**Ge2SeS (R-3m): adjusting pressure to reach a chosen density**

This search fixes the pressure for which Ge2SeS (R-3m) reaches a density of 5.039 g/cm³, give or take 0.008 g/cm³. Calculations: PBE, CP2K 2026.2. The only settings we can calculate are 0, 0.5, 1 and 2 GPa.

First run at 0 GPa: 4.958 g/cm³. The current value is too low. Because pressure raises the density, the search continues with 1 GPa and gets 5.037 g/cm³. The value is close enough to 5.039 g/cm³, so the search closes after two runs.